An effective electron mass of 0.15 mₑ, within 0.03 mₑ, is the target of this search among 12 crystals of four elements. For each candidate, the effective electron mass is obtained from a separate PBE calculation in GPAW 26.7.0.

Below, each candidate is listed with its band gap from earlier calculations.

```
candidate	band gap (eV)
LaAl2SbO6 (R3)	3.258
Sr2HfSi2O8 (P4bm)	3.862
Hf2SiGeO8 (P-1)	2.661
AlInCu2Se4 (P-3m1)	0.506
Sr2TaInN4 (C2/m)	0.535
BaHfAl2O6 (R32)	3.124
YAl3P2N2 (Cm)	0.766
ZrHf2SnO8 (I-42m)	3.668
K2Au2I3Cl3 (Fmm2)	0.529
Ca2ScVO6 (I4/m)	1.567
Zn3Be3Se2S4 (Cm)	2.847
Cs2LiSbBr6 (Amm2)	0.582
```

Among crystals of four elements, earlier results show that the effective electron mass is mostly larger where the band gap is larger. The candidates are chosen with this in mind.

As the first candidate, K2Au2I3Cl3 is calculated, and its effective electron mass comes out as 0.20 mₑ.

A smaller band gap is sought in the next candidate because the last result lies above the target. This leads to AlInCu2Se4, with 0.506 eV, which gives 0.13 mₑ.

The target is thereby met within the tolerance, and this crystal is taken as the one looked for.